We searched for the number of layers at which HfS2 (CdI2 type) had a minimum direct gap of 2.13 eV, allowing a deviation of 0.01 eV. All runs used rev-vdW-DF2 in CP2K. As a first step, done beforehand, the crystal structures had been relaxed with PBE+D3(BJ). We could only run calculations at 1, 2, 3 and 5 layers, so we limited the search to these settings.

The first run, at 5 layers, gave 1.86 eV. We had started at one end of the range, and the result there was already too low. Because no setting lay further out on that side, the search could only continue in the other direction. The next run used 3 layers and returned 1.94 eV.

That step was in the right direction but too short, so we continued to 1 layer. It gave 2.13 eV. This met the target of 2.13 eV within the tolerance, so we stopped.

The table below lists all the runs described above, in the order in which they were made.

| layers | minimum direct gap (eV) |
|---|---|
| 5 | 1.86 |
| 3 | 1.94 |
| 1 | 2.13 |